For ZnAu2SiS4 (I-42m), the pressure is varied until the density comes to 6.39 g/cm³ within 0.02 g/cm³. Runs use the unnamed code with PBEsol. Runs are possible only at 0, 2, 4 and 6 GPa.

A first run at 2 GPa yields 6.54 g/cm³.

The current value is too high. Since pressure raises the density, the next run uses 0 GPa, which gives 6.39 g/cm³.

This is within the tolerance, so the search ends.